This brief records a search among 8 crystals of three elements for a mean nearest-neighbour distance of 2.0998 Å (tolerance 0.0200 Å). Each candidate is calculated in turn with UPET 0.3.1 at the PET-OMAD-S+D3(BJ) level.

The table below gives the known mean atomic mass for every candidate.

| candidate | mean atomic mass (u) |
|---|---|
| NbGaO4 (C2/m) | 38 |
| Al2SbAs (P3m1) | 63 |
| LiZnAs (half-Heusler) | 49 |
| InAlN2 (Cm) | 42 |
| Sc3InO6 (R3) | 35 |
| NbCl3O (P4_2/mnm) | 43 |
| WSeS (P3m1) | 98 |
| WMoO4 (P-6m2) | 57 |

Among crystals of three elements, a higher mean atomic mass has in earlier results mostly gone together with a larger mean nearest-neighbour distance. The search makes use of this tendency.

The search starts with InAlN2, and the result is 1.9460 Å.

The last value being too low, WMoO4 follows, with a higher mean atomic mass of 57 u. It returns 2.0227 Å.

Being too low, the last result points to a higher mean atomic mass. Al2SbAs, with 63 u, is calculated next and gives 2.5050 Å.

Result: no crystal found. Judging by the results so far and the rule that guided the search, the mean atomic mass of the sought crystal is expected to lie between 57 u and 63 u. No untried candidate lies in this interval. The closest result was 2.0227 Å, for WMoO4.